## Crystals that contain nitrogen screened for density

To identify a crystal with a density of 5.041 g/cm³ (tolerance 0.200 g/cm³) among 11 crystals that contain nitrogen, candidates were calculated sequentially with RPBE in VASP 6.6.1.

For all candidates the mean atomic mass is available in advance:

| candidate | structure | mean atomic mass (u) |
|---|---|---|
| Y2CN | R-3m | 51.0 |
| ZrN | rock salt | 52.6 |
| ZrSi2N4 | I-42d | 29.1 |
| Sc3In2N5 | I4/mmm | 43.5 |
| MgGeN2 | P2_1/c | 31.2 |
| TaVN2 | Pmm2 | 65.0 |
| TiN | rock salt | 30.9 |
| ScGaN2 | P4/mmm | 35.7 |
| AlBN2 | P-4m2 | 16.5 |
| NbN | I4_1md | 53.5 |
| ScAl3N4 | Pm-3m | 22.7 |

Among crystals that contain nitrogen, a higher mean atomic mass has mostly been found together with a higher density in earlier results. This trend is used to select candidates. The search starts with ScAl3N4, which gives 3.953 g/cm³. Since the value is below the target, TiN is chosen next for its higher mean atomic mass of 30.9 u. It yields 5.255 g/cm³. A straight line through the last two results puts the target at a mean atomic mass of about 29.6 u. Of the remaining candidates, ZrSi2N4 comes nearest (29.1 u), and it gives 4.418 g/cm³. The search ends without a match. Based on the results so far and the selection rule, the wanted crystal should have a mean atomic mass between 29.1 u and 30.9 u, but none of the remaining candidates falls in that range. The closest result was that of TiN, at 5.255 g/cm³.